At which shear strain between [001] and [110] does the minimum direct gap of TiS2 (Fd-3m) reach 0.23 eV, within 0.01 eV? I answer this with HSE12s calculations in VASP 6.6.1. The crystal structures had been relaxed with r2SCAN before these calculations. The available settings are 0, +1.12, +2.25 and +3.38 %, and I have no runs between them.

The run at 0 % comes first and gives 0.33 eV.

At the extreme setting used first, the computed value is too high. The remaining settings lie on a single side, and +1.12 % is taken next. It gives 0.29 eV.

I move further in the same direction to +2.25 %, since the last step was not enough. This gives 0.24 eV.

This result is within the tolerance, which ends the search after three runs.